Among 9 crystals that contain lanthanum, I searched for one whose electron mean free path at 300 K is 4.40 nm to within 0.40 nm. Each candidate was calculated separately with r2SCAN in the unnamed plane-wave code.

For each candidate, the Fermi velocity from earlier calculations is as follows.

| candidate | structure | mean Fermi velocity (×10⁵ m/s) |
|---|---|---|
| LaHfN2 | R-3m | 7.2 |
| LaS | rock salt | 7.3 |
| LaH | NiAs type | 3.2 |
| LaAlSi | P-6m2 | 4.4 |
| La2AlSi | Amm2 | 2.7 |
| LaCu2 | P6/mmm | 5.7 |
| La2InSi | Amm2 | 2.4 |
| LaPd3 | Cu3Au type | 7.9 |
| LaAlGa | P-6m2 | 4.9 |

To choose among the candidates, I rely on earlier results for crystals that contain lanthanum, which show that those with a higher Fermi velocity mostly have a longer electron mean free path at 300 K.

My first calculation was for LaAlSi. It gave 13.68 nm. Since the value exceeds the target, I took La2InSi, whose Fermi velocity is lower at 2.4 ×10⁵ m/s. The result was 2.27 nm. By a linear estimate from the last two results, the target corresponds to a Fermi velocity near 2.8 ×10⁵ m/s. The closest candidate left is La2AlSi, at 2.7 ×10⁵ m/s. It gave 2.67 nm. Since the value falls short of the target, I took LaH, whose Fermi velocity is higher at 3.2 ×10⁵ m/s. The result was 4.44 nm. The calculation for LaH gave 4.44 nm, which meets the target of 4.40 nm. The search took four runs.